### Finding the share of Na replaced by K that gives NaH (rock salt) a chosen Debye temperature

The aim here is to find the share of Na replaced by K at which the Debye temperature of NaH (rock salt) reaches 420 K, to within 10 K. This was done with calculations using PBEsol in GPAW. For this part of the report, the only settings that could be modelled were 0, 25, 50, 75 and 100 %.

Starting at 75 % gives a value of 351 K. The result is too low, and a second point is needed to know which way to go. At 100 % the value is 322 K. A straight line through the last two runs reaches the target at about 16 %. The nearest available setting is 25 %, which gives 439 K. The results at 25 % and 75 % are on either side of the target, so 50 % was chosen next. This gives 389 K. No setting gave a result within the tolerance. The target of 420 K lies between the results for 25 % and 50 %, which are neighbouring settings, but neither is close enough. The nearer of the two is 25 %, with 439 K, and a straight line between the two results reaches the target at about 34 %.